Search among crystals of space group I422 for a given formation energy

Target for this search: a formation energy of −0.1865 eV/atom, within 0.0100 eV/atom, among 11 crystals of space group I422. The candidates are calculated one by one with PBEsol in SIESTA 5.4.2. The mean nearest-neighbour distance of each candidate is known from earlier calculations and is listed below.

| candidate | mean nearest-neighbour distance (Å) |
|---|---|
| CoAuPb4 | 2.9367 |
| SrCaNi8Sn4 | 2.5808 |
| MnRuSn4 | 2.7782 |
| SrCaPd8Sn4 | 2.7466 |
| Zr4CoCu | 2.6844 |
| HgRhPb4 | 2.9958 |
| HgPtPb4 | 3.0171 |
| Zr4CoAg | 2.7473 |
| Zr4CoHg | 2.7718 |
| AgAuPb4 | 3.0190 |
| MnFeSn4 | 2.7373 |

Among crystals of space group I422, a larger mean nearest-neighbour distance has in earlier results mostly gone with a higher formation energy, and the selection is made accordingly.

1. For CoAuPb4, the first candidate, the calculation gave 0.2131 eV/atom.
2. Too high. Following the rule of thumb, Zr4CoCu was chosen next for its smaller mean nearest-neighbour distance of 2.6844 Å, and it gave −0.1853 eV/atom.

This identifies the crystal in question, and no further candidates were examined.